Which of 12 crystals that contain aluminium has an elastic constant C11 of 100.71 GPa, within 7.00 GPa? We calculate the elastic constant C11 one candidate at a time with MEAM in LAMMPS 22 Jul 2025. The table below lists the volume per atom for each candidate, taken from earlier calculations.

```
candidate,structure,volume per atom (Å³)
Al3Fe4,I4/mmm,12.53
AlCo,CsCl type,11.69
MgAl7,R-3m,17.30
Al3Co,P-6m2,14.84
AlN,zinc blende,10.40
AlNi,CsCl type,11.91
TiAl2Ni3,P-3m1,12.21
Al3Co,P4/mmm,14.09
AlN,rock salt,8.56
Al4Co,R-3m,15.02
MgAl,R-3m,19.88
AlPd8,I4/mmm,14.33
```

For crystals that contain aluminium, earlier results show that the elastic constant C11 is mostly lower where the volume per atom is larger. We let this guide the search.

1. The calculation for AlN (rock salt), our first candidate, gives an elastic constant C11 of 478.98 GPa.
2. That result is too high, so a crystal with a larger volume per atom comes next: MgAl, whose volume per atom is 19.88 Å³. It gives 76.92 GPa.
3. The result is below the target, which points to a crystal with a smaller volume per atom. For Al4Co, with a volume per atom of 15.02 Å³, the value obtained is 174.17 GPa.
4. The last value is too high. A larger volume per atom points to MgAl7, at 17.30 Å³, which gives 105.31 GPa.

The result is close enough to 100.71 GPa, so we have found the crystal we were after.